# Screening of crystals that contain indium by density

This section looks for a density of 8.430 g/cm³, to within 0.200 g/cm³, among 12 crystals that contain indium. The density of each candidate is computed separately with PBEsol in VASP. For all candidates, the mean atomic mass is known in advance:

| candidate | structure | mean atomic mass (u) |
|---|---|---|
| GaInSbAs | Ima2 | 95.3 |
| Zr2InSi | P6_3/mmc | 81.3 |
| YGaInP3 | C2/m | 61.1 |
| InCoCu | P3m1 | 79.1 |
| GaIn6As7 | R3m | 91.6 |
| Al6Ga4In2As3P9 | P1 | 48.9 |
| GaInBP3 | Imm2 | 48.0 |
| AlGaInTe3 | C2/m | 99.1 |
| LuInPd2 | Heusler | 125.7 |
| AlIn3SbAs3 | R3m | 89.7 |
| MgGaIn | I-4m2 | 69.6 |
| In2PdSn2 | I4mm | 114.7 |

Since earlier results for crystals that contain indium mostly pair a higher mean atomic mass with a higher density, the candidates are chosen accordingly. We start with GaInBP3, which gives 4.324 g/cm³. The result falls short of the target. The next candidate therefore has a higher mean atomic mass: GaIn6As7 (91.6 u), which gives 5.542 g/cm³. This is too low, so a crystal with a higher mean atomic mass is next: LuInPd2, with a mean atomic mass of 125.7 u. It gives 11.514 g/cm³. From a straight line through the two latest results, the target corresponds to a mean atomic mass of roughly 108.1 u. Among the remaining crystals, In2PdSn2 (114.7 u) is closest. Its result is 8.391 g/cm³. This crystal satisfies the tolerance and is the one looked for, and the search concludes after four runs.